# Setting the band gap of MgZnO2 (Pmc2_1) by adjusting the thickness of a film with (010) faces

This search targets a band gap of 2.42 eV (within 0.02 eV) for MgZnO2 (Pmc2_1) by varying the thickness of a film with (010) faces. All runs use r2SCAN+rVV10 in the unnamed code. I could only run calculations at 5.6, 11.2, 16.8 and 22.4 Å, so the answer is restricted to these settings.

My first run, at 16.8 Å, gives 2.11 eV.

The value so far falls short of the target. To find the right direction, I make a second run at 5.6 Å and find 2.42 eV. This matches the target of 2.42 eV within the tolerance, so I stopped the search after two runs.